Searching among crystals that contain niobium for a crystal with a chosen effective electron mass

Which of 12 crystals that contain niobium has an effective electron mass of 3.45 mₑ, to within 0.06 mₑ? The effective electron mass is calculated for one candidate after another with PBEsol in VASP. Earlier calculations already provide band gap for all candidates, summarised in this table.

| candidate | structure | band gap (eV) |
|---|---|---|
| LaNbSn2O6 | R-3 | 2.01 |
| K3Ta2NbO9 | P4/mmm | 1.57 |
| TaNb2PO10 | P4mm | 0.46 |
| YNbO4 | P4/nbm | 3.61 |
| Lu2TaNbSi4O16 | P-4m2 | 2.84 |
| TaNbO4F2 | Pmmm | 1.15 |
| SrCa3Nb2O9 | P-3m1 | 3.00 |
| BaSr2Zr2Nb2O12 | R3m | 2.17 |
| Li2MgNb2O7 | I4/mmm | 1.49 |
| Ta3NbAl4O16 | Immm | 1.67 |
| NbPb2BiO6 | Pmm2 | 1.38 |
| Nb2Co2SiGe | P-4m2 | 0.92 |

For crystals that contain niobium, earlier results indicate that effective electron mass is mostly larger where band gap is larger. The search uses this to pick candidates.

For the first candidate, TaNb2PO10, the effective electron mass comes out at 0.38 mₑ.

Too low. Next is YNbO4, whose band gap of 3.61 eV is larger, with a result of 3.48 mₑ.

Here the result is within the tolerance around the target 3.45 mₑ, so this is the crystal sought.